Calculations with PET-MAD-S 1.6 in UPET are used to determine the biaxial strain in the (110) plane at which the volume per atom of GeSe2 (I-42d) equals 27.837 Å³, within a tolerance of 0.090 Å³. Runs are available at -3, -1.5, 0, +1.5 and +3 % and at no other settings.

At -3 %, the calculation yields 27.155 Å³.

Because the current value is too low and stretching a crystal usually gives it more volume, the setting is moved accordingly. The run at 0 % gives 28.045 Å³.

Since the results at -3 % and 0 % enclose the target, -1.5 % is chosen next. The value there is 27.574 Å³.

Although the target of 27.837 Å³ lies between the results for -1.5 % and 0 %, which are adjacent among the available settings, neither is close enough. Setting 0 % comes closest, with 28.045 Å³. Interpolating linearly, the target would be reached at about -0.7 %.